Target: a mean nearest-neighbour distance of 2.063 Å for ZrO2 (I4_1/amd), within 0.003 Å. To get there, the biaxial strain in the (001) plane is changed and each run is calculated in UPET 0.3.1 with PET-OMat-S. We can set up runs at -1.5, 0, +1.5 and +3 % and at no other setting.

Run 1, at 0 %, yields 2.083 Å.

Current value too high. As stretching a crystal usually moves its atoms apart, −1.5 % is the setting to try now. It gives 2.063 Å.

Target reached, and the search ends after two runs.